**Search among crystals of 5 elements for a specified minimum direct gap**

Target: a minimum direct gap of 1.013 eV, within 0.100 eV, among 9 crystals of 5 elements. Each candidate is calculated in turn with HSE06 in VASP.

For each candidate, the volume per atom is already known from earlier calculations:

| candidate | structure | volume per atom (Å³) |
|---|---|---|
| Mg3ZnTeSe2S | Amm2 | 26.18 |
| Ag2HgSiTe3Se | Cm | 30.28 |
| Ag2HgSnTe3S | Cc | 31.53 |
| MgAg2SnTe3S | Cc | 31.02 |
| BaScNbSnO6 | R3m | 13.87 |
| Au2HgSiTe3S | Cm | 28.75 |
| Na2InH4BrO4 | P4/nmm | 13.90 |
| CdAg2SiSe2S2 | C2 | 24.07 |
| Ba2Ca2BiAsS | I4mm | 34.34 |

Within crystals of 5 elements, the volume per atom and the minimum direct gap have tended to move in opposite directions: those with a larger volume per atom mostly have a smaller minimum direct gap. This informs the choice. BaScNbSnO6 was calculated first and gives 3.320 eV. That is too high, so a crystal with a larger volume per atom is next: Mg3ZnTeSe2S, with a volume per atom of 26.18 Å³. It gives 1.842 eV. Drawing a straight line through the last two points places the target near a volume per atom of 33.08 Å³. Ba2Ca2BiAsS (34.34 Å³) is nearest among those left and gives 1.033 eV. Since this crystal fits, the search stops after three runs.